Calculations with PBEsol in Quantum ESPRESSO 7.5 were used to find the pressure giving CaSe (rock salt) a maximum zone-centre phonon frequency without LO shift of 189.1 cm⁻¹, within 1.0 cm⁻¹. No runs were possible between or beyond the listed settings, which were 0, 1, 2 and 4 GPa.

The first run, at 0 GPa, gave 182.4 cm⁻¹. After the first run at an extreme setting gave a value that was too low, the search was limited to settings on one side. The result for 2 GPa was 196.4 cm⁻¹.

A straight line through the last two runs reached the target at about 1.0 GPa. The nearest setting available, 1 GPa, gave 189.5 cm⁻¹. With this the target was reached within the tolerance. The search took three runs in total.

The table below records every run in the order in which it was carried out.

| pressure (GPa) | max. phonon at Γ, no LO shift (cm⁻¹) |
|---|---|
| 0 | 182.4 |
| 2 | 196.4 |
| 1 | 189.5 |